At which pressure does the band gap of BP (zinc blende) come to 2.05 eV, within 0.01 eV? We answer this with calculations using GFN1-xTB in tblite. The settings available for the runs were 0, 5, 10 and 20 GPa, and no others.

We start at 0 GPa, which gives 2.08 eV. Our first run used the outermost setting there is, and the value it gave is too high. That leaves just one side to explore, so we move on to 10 GPa, which yields 2.01 eV.

Going by a straight line through the last two runs, the target lies at about 4.3 GPa. So the next run is at 5 GPa, the nearest possible setting, which gives 2.05 eV. With this result inside the tolerance, we can stop the search.